### Using share of K replaced by Sr to steer KSb2 (C2/m) toward a chosen lattice parameter c

We look for the share of K replaced by Sr that brings the lattice parameter c of KSb2 (C2/m) to 8.3624 Å, within 0.0070 Å, calculating each setting with PBE in VASP 6.6.1. We can only run the calculations at 0, 8.33, 16.67 and 25 %.

Run one is at 0 %. It gives 8.5808 Å. The value from the first run, made at the extreme setting, is too high. With only one direction left, we take 16.67 % next. The result is 8.3838 Å.

The last step went the right way but not far enough, so we go further, to 25 %. It gives 8.3505 Å. Neither 16.67 % nor 25 % gives a result within the tolerance, although the target of 8.3624 Å lies between them and they are neighbours. The better of the two is 25 % with 8.3505 Å. A straight line through both results crosses the target near 22.0 %.